## Volume per atom of NbVO5 (Pm) as a function of biaxial strain in the (001) plane

The question is: what biaxial strain in the (001) plane brings the volume per atom of NbVO5 (Pm) to 12.365 Å³, to within 0.030 Å³? The calculations use PET-OMat-S+D3(BJ) in UPET. Runs can be done at -0.8, 0, +0.8 and +1.6 %, and at no other setting.

Starting at 0 %, the calculation gives 12.559 Å³.

At this point the result is too high. It is known that stretching a crystal usually gives it more volume. Applying this, the next setting is -0.8 %, and the run gives 12.383 Å³. This is within the tolerance, so the search ends.